**Crystals of three elements: matching a target Debye temperature**

Which of 11 crystals of three elements has a Debye temperature of 380.94 K, within 10.00 K? Each candidate is calculated in turn. The calculations use PET-OMat-S in UPET. Each candidate already has a calculated mean nearest-neighbour distance. The values are as follows.

| candidate | structure | mean nearest-neighbour distance (Å) |
|---|---|---|
| Ga2SiS | I-42d | 2.4173 |
| TaNbC2 | C2 | 2.1484 |
| CaGa2H2 | P-3m1 | 1.8707 |
| Ta3NbN4 | C2/c | 2.2136 |
| MgHg3S4 | Pm | 2.5355 |
| Nb2CoCu | Pm | 2.6188 |
| HfTiC2 | P4/mmm | 2.2470 |
| K4CdP2 | R-3m | 2.9369 |
| In2NiAg | Heusler | 2.8646 |
| Ti2Al5Ag | P2 | 2.7722 |
| LaScO3 | P-6m2 | 2.2323 |

Earlier results for crystals of three elements show a trend. Those with a larger mean nearest-neighbour distance mostly have a lower Debye temperature. This guides the choice. The rule applies only to crystals of three elements. First candidate: TaNbC2. The calculation gives 505.87 K. The result is above the target. So a crystal with a larger mean nearest-neighbour distance comes next: Ga2SiS, at 2.4173 Å. It yields 374.24 K. This is the crystal sought. The search is complete.